# A search over the biaxial strain in the (001) plane for a chosen volume per atom of ZrTiO4 (I-4m2)

We determine, through calculations with rigid-ion Morse in LAMMPS, the biaxial strain in the (001) plane at which the volume per atom of ZrTiO4 (I-4m2) equals 13.130 Å³ within 0.030 Å³. Only the settings 0, +1.5, +3 and +4.5 % were available for the calculations, and any answer must be drawn from them.

We begin at +4.5 %, which yields 13.613 Å³. The value so far was too high. Because stretching a crystal usually gives it more volume, the next run used +1.5 %, which gave 13.123 Å³. This meets the target of 13.130 Å³ within the tolerance, and the search stops.